Finding the pressure that gives Zn2GeSnO6 (R3) a chosen lattice parameter c

This section follows a search for the pressure at which the lattice parameter c of Zn2GeSnO6 (R3) equals 13.61 Å within 0.03 Å, using PBE in VASP 6.6.1. The calculations can only be run at the following settings: 0, 4, 8, 12 and 16 GPa.

We start at 0 GPa and obtain 14.12 Å. Our current result is too high. We know from physics that pressure usually shortens the lattice parameters. This points to 4 GPa as the next setting, and the calculation gives 13.93 Å. From a straight line through the two latest points, the target should lie near 10.7 GPa. The closest setting available, 12 GPa, yields 13.61 Å. The result therefore meets the target of 13.61 Å within the tolerance, and we end the search.